For InCuO2 (R-3m), the aim is to locate the share of In replaced by Sc at which the transverse speed of sound equals 2.605 km/s within 0.050 km/s. The runs below were done with MACE-MPA-0 in MACE. Calculations for this entry are available only at 0, 33.3, 66.7 and 100 %.

The first run, at 0 %, gives 2.300 km/s.

The opening run sat at the end of the available range and fell short of the target. Only one direction is left to try, so 66.7 % follows, with a result of 2.705 km/s.

As the target sits between the results at 0 % and 66.7 %, the next calculation uses 33.3 % from within that range, with the result 2.467 km/s.

Between the neighbouring settings 33.3 % and 66.7 % the result passes the target of 2.605 km/s, but neither of them lands within the tolerance. The best available is 66.7 %, which gives 2.705 km/s, and a straight line drawn between the two results meets the target at about 53 %.